# Searching among crystals that contain chlorine for a given band gap

Among 10 crystals that contain chlorine, which one has a band gap equal to 7.38 eV, to within 0.10 eV? We answer this by calculating the band gap of candidates in turn, using PBE0 in the unnamed plane-wave code.

For every candidate the mean atomic mass is known beforehand, as listed here.

| candidate | mean atomic mass (u) |
|---|---|
| BaHCl (P4/nmm) | 57.93 |
| AlCl3 (C2/m) | 33.33 |
| RbCl (rock salt) | 60.46 |
| CdCl2 (R-3m) | 61.10 |
| KCl (rock salt) | 37.27 |
| CsPbCl3 (cubic perovskite) | 89.29 |
| KCl (zinc blende) | 37.27 |
| SrCl2 (fluorite) | 52.84 |
| CaCl2 (rutile) | 36.99 |
| KCl (CsCl type) | 37.27 |

Previous results for crystals that contain chlorine suggest that a higher mean atomic mass generally accompanies a smaller band gap. The choice of candidate is guided by this.

For the first candidate, BaHCl, we obtain a band gap of 5.11 eV. Since the value is too low, we choose AlCl3, with a lower mean atomic mass of 33.33 u, and obtain 7.68 eV. The straight line through the last pair of results reaches the target at a mean atomic mass of about 36.20 u. We therefore take CaCl2, whose mean atomic mass is 36.99 u, and find 7.61 eV. Drawing a straight line through the two most recent results, we expect the target near a mean atomic mass of 49.02 u. The closest remaining candidate is SrCl2, at 52.84 u, which yields 7.32 eV. This is the crystal we were looking for, so the search ends here.